## Search among crystals that contain nickel for a set formation energy

Which of these 12 crystals that contain nickel has a formation energy of -1.52 eV/atom, within 0.06 eV/atom? We calculate the formation energy one candidate at a time, using PBE in VASP.

The candidates and their mean nearest-neighbour distance, as found in earlier calculations, are as follows.

| candidate | structure | mean nearest-neighbour distance (Å) |
|---|---|---|
| Fe2Ni3 | Immm | 2.495 |
| TiNi2WSi4 | P2/m | 2.415 |
| NiIr4Si10 | I4/m | 2.411 |
| CsNiP3O9 | R3 | 1.678 |
| Ni3AuSn2 | P-3m1 | 2.626 |
| LaNi2BO6 | R32 | 1.767 |
| NiRu11 | Pmm2 | 2.634 |
| Fe3NiPdPt | Amm2 | 2.578 |
| MgMn2Al4Ni | Pmmm | 2.609 |
| Ni3Bi2S2 | C2/m | 2.346 |
| HfCoNiSi2 | I-4m2 | 2.382 |
| Ni2Rh3 | C2/m | 2.588 |

Earlier results for crystals that contain nickel show that a larger mean nearest-neighbour distance mostly goes with a higher formation energy. This guides the choice. NiRu11 is calculated first and gives 0.03 eV/atom. Too high. We choose LaNi2BO6, with a smaller mean nearest-neighbour distance of 1.767 Å. It gives -1.53 eV/atom. The target was -1.52 eV/atom. This crystal meets it, so the search stops.